At which biaxial strain in the (0001) plane does the volume per atom of Si7C (R3) reach 16.18 Å³, within 0.03 Å³? I ran PBE calculations in SIESTA 5.4.2 to find out. The settings we could run are -0.8, 0, +0.8 and +1.6 %. Nothing in between was computed.

Starting point -0.8 %, result 15.99 Å³.
The value so far is too low. Since stretching a crystal usually gives it more volume, the next run goes to +0.8 %, which gives 16.37 Å³.
Drawing a straight line through the last two results puts the target near 0.00 %. I ran the nearest setting, 0 %, and got 16.19 Å³.
This one is inside the tolerance, and the search ends with three runs.